At which thickness of a film with (11-20) faces does the mean nearest-neighbour distance of NiPd (R-3m) reach 2.5384 Å, within 0.0020 Å? Calculations with PET-OMat-S in UPET 0.3.1 are used to answer this question. Within this study, a crystal can be computed at 5.4, 6.7, 8.1 and 9.4 Å only.

Starting at 5.4 Å gives a value of 2.4998 Å.
With the extreme setting of the first run giving too low a result, every remaining candidate lay on a single side of it. Of these, 8.1 Å was tried next, and the calculation returned 2.5216 Å.
The step helped but fell short, so the setting is pushed on to 9.4 Å, giving 2.5394 Å.
This meets the target within the tolerance, and three runs were needed in all.